Search among crystals of four elements for a specified effective hole mass

Using VASP 6.6.1 with PBEsol, the effective hole mass is calculated for candidates from 8 crystals of four elements, one at a time, until one reaches 1.00 mₑ within 0.03 mₑ.

Earlier calculations give the following values of band gap for the candidates.

```
candidate    structure  band gap (eV)
La4ZrSi2O12        R-3          3.855
Mg2Zn2TeSe3         Pm          1.366
CaHfAl2O6        I-42m          3.092
Zn2BeSe2S         Imm2          2.002
Cd2SiGeN4         P2_1          1.381
ZnSiCS            P3m1          1.281
ZnBeCdSe3         P3m1          1.066
KLuMgH6           P3m1          1.302
```

Previous results show a tendency, within crystals of four elements, for a larger band gap to go with a larger effective hole mass. This informs the order in which candidates are examined.

The first candidate is Zn2BeSe2S, whose effective hole mass comes out at 0.33 mₑ. The value falls short of the target, so the next candidate should have a larger band gap. La4ZrSi2O12, at 3.855 eV, gives 1.48 mₑ. Linear estimate from the last two results: band gap about 3.082 eV. Closest remaining candidate: CaHfAl2O6, at 3.092 eV. Result: 1.00 mₑ. With this the search is complete after three runs: this is the crystal required.